The candidates are 10 crystals of space group R-3. The goal is a density of 4.955 g/cm³, within 0.070 g/cm³. We calculate the density of one candidate after another, with LDA in VASP. For every candidate, the mean atomic mass is already available:

```
candidate      mean atomic mass (u)
LaAlO3                           43
YAlO3                            33
Ba6Na2TaBiO12                    66
Ba3CaO8                          48
ScAlO3                           24
VAuC2O6                          37
BaSnO3                           61
HgSnS3                           83
In2O3                            56
Li2MoSnO6                        32
```

The rule for crystals of space group R-3 is simple. A higher mean atomic mass mostly comes with a higher density. So mean atomic mass guides the search. The calculation for ScAlO3 comes first. It gives a density of 4.071 g/cm³. The value is too low. A higher mean atomic mass should help, so we try LaAlO3 (43 u). It gives 5.915 g/cm³. A straight line through the last two results puts the target at a mean atomic mass of about 33 u. Of those left, YAlO3 comes nearest, with 33 u. It gives 4.979 g/cm³. So this is the crystal we wanted. It meets 4.955 g/cm³.